Finding the pressure that gives InAlN2 (P3m1) the wanted change in volume per atom

Let's find which pressure brings the change in volume per atom of InAlN2 (P3m1) to -7.02 %, within 0.30 %. The calculations use PET-MAD-S 1.6 in UPET. The set of possible runs is limited to 5, 10, 15 and 20 GPa.

Starting at 20 GPa, the result is -9.12 %.

So the opening run was at the edge of the range, and it gave too low a value. There is no room to go further out, which means every remaining candidate is on one side. We take 10 GPa next and get -5.08 %.

A straight line through the last two results hits the target at roughly 14.8 GPa. The nearest setting to that is 15 GPa, which gives -7.20 %.

That meets the target of -7.02 % within the tolerance. The search took three runs in total.